## Selecting among crystals of three elements by effective hole mass

Goal: an effective hole mass of 1.538 mₑ, within 0.090 mₑ, among 13 crystals of three elements. Candidates are calculated singly with AM05 in VASP 6.6.1.

The band gap of every candidate is already known from earlier calculations. The table lists these values.

\begin{tabular}{lrr}
\hline
candidate & structure & band gap (eV) \\
\hline
Al3GaOs2 & C2 & 0.4 \\
CaCN2 & R-3m & 3.7 \\
Sc3GaN4 & P-43m & 2.0 \\
HfSnC2 & P-4m2 & 0.5 \\
Na2GeO3 & Cmc2\_1 & 3.2 \\
Al3SbAs2 & I-4m2 & 1.1 \\
MgWN2 & P6\_3/mmc & 1.0 \\
La3YO6 & P3m1 & 3.9 \\
Si10GeSn & Cm & 0.4 \\
TiPdGe & half-Heusler & 0.7 \\
ZrPdGe & half-Heusler & 0.7 \\
ZnCd2Te3 & Cmc2\_1 & 0.9 \\
ScPS4 & I-4 & 1.5 \\
\hline
\end{tabular}

Earlier results hold a useful trend for crystals of three elements. Their effective hole masses mostly rise with their band gaps, so a larger band gap points to a larger effective hole mass, and this guides the choice.

For the first candidate, HfSnC2, the result is 0.559 mₑ. This is too low, so the next candidate has a larger band gap: ScPS4, at 1.5 eV. It gives 1.589 mₑ. The match is within the tolerance, so the search over crystals is complete.